We want the mean nearest-neighbour distance of Ti2O (CdI2 type) at 2.073 Å, within 0.002 Å. Calculations with PBEsol in Quantum ESPRESSO 7.5 tell us which thickness of a film with (10-10) faces achieves this. Here the calculation accepts only a few settings, namely 7.7, 10.2, 12.8 and 15.3 Å.

The first run, at 12.8 Å, gives 2.064 Å. We fall short of the target, but one point does not tell us which way to move. A second run at 7.7 Å gives 2.036 Å. This step takes us further from the target, so we try 15.3 Å on the opposite side. It gives 2.072 Å. This is within the tolerance, so the search stops here.

For reference, the table sets out all the runs so far, from first to last.

| thickness (Å) | mean nearest-neighbour distance (Å) |
|---|---|
| 12.8 | 2.064 |
| 7.7 | 2.036 |
| 15.3 | 2.072 |